Target ionisation energy within a set of films that contain germanium

The aim is to find which of 12 films that contain germanium has an ionisation energy of 6.33 eV, to within 0.09 eV. The ionisation energy is calculated for one candidate at a time with r2SCAN in VASP. Note on method: the structures were relaxed with PBEsol ahead of, and independently of, the calculations reported here. Earlier calculations give the following values of band gap for the candidates.

```
candidate         crystal structure             film  band gap (eV)
Ge4Te2SeS(010)                   Cm           10.0 Å           0.75
ZrPtGe(110)            half-Heusler            4.3 Å           0.22
SiGe2(11-20)                   P3m1  4.0 Å, H-capped           2.40
Si3GeSn2(100)                  Imm2  8.2 Å, H-capped           1.11
TiGeO4(100)                  Pmn2_1            8.7 Å           2.67
ZrGeTe4(110)                 Cmc2_1            7.7 Å           0.74
Ge4SnTe4S(11-20)                R3m            8.4 Å           0.80
PtGeO3(010)                      Cc           11.7 Å           0.67
GeS2(110)                     I-42d            7.9 Å           2.26
SiGeSn2(11-20)                  R3m  4.2 Å, H-capped           1.97
SnGeSiC(11-20)                 P3m1            3.7 Å           0.89
GeTe(11-20)                     R3m            8.3 Å           0.68
```

Earlier results for films that contain germanium show that those with a larger band gap mostly have a higher ionisation energy, and this guides the choice of candidates.

A first calculation, for Si3GeSn2(100), returns 4.64 eV.

This is too low, so a crystal with a larger band gap comes next: TiGeO4(100), whose band gap is 2.67 eV. It gives 6.80 eV.

A straight line through the two most recent results gives an estimated band gap of 2.33 eV for the target. SiGe2(11-20), whose band gap of 2.40 eV is the nearest available, gives 5.12 eV.

On the basis of the search rule and the values obtained, the required band gap lies between 2.40 eV and 2.67 eV. None of the candidates not yet calculated has a band gap in this interval, and the search therefore stops here. The nearest value obtained was 6.80 eV, for TiGeO4(100).